# Finding the biaxial strain in the (0001) plane that gave MoSe2 (P6_3/mmc) a set mean nearest-neighbour distance

Aim of this series: the biaxial strain in the (0001) plane giving MoSe2 (P6_3/mmc) a mean nearest-neighbour distance of 2.5344 Å within 0.0020 Å, found from runs with PBE+D3(BJ) in GPAW 26.7.0. Settings available for the runs: -1.5, 0, +1.5 and +3 %. Nothing in between could be run.

First run at 0 %: 2.5257 Å. Result too low. Because stretching a crystal usually moves its atoms apart, the search moved to +1.5 %, which returned 2.5357 Å. The result lay within the tolerance, so the search stopped there. Interpolated between runs: exactly 2.5344 Å at about +1.31 %.